This section locates, by PBE calculations in ABINIT, the biaxial strain in the (0001) plane for which the band gap of RbKSn2O3 (R-3m) equals 1.00 eV within 0.01 eV. All structures used here were relaxed beforehand with LDA. Calculations are available only at -0.8, 0, +0.8 and +1.6 %.

We begin at 0 %, which gives 0.91 eV.

The value is too low. One run cannot indicate the direction, so we add a second run at +1.6 %, which gives 1.00 eV.

This value falls within the tolerance, and no further runs are needed.